This search looks for the thickness of a film with (010) faces at which AlBN2 (Cm) has a surface energy of 1.51 J/m², within 0.02 J/m². Each run uses PET-OMat-S in UPET. Runs are available only at 4.1, 5.4, 6.8 and 8.2 Å.

The first run, at 6.8 Å, gives 1.46 J/m². The value is below the target. The direction is not yet known. A second run at 5.4 Å gives 1.51 J/m². The target of 1.51 J/m² is reached within the tolerance. The search ends here after two runs.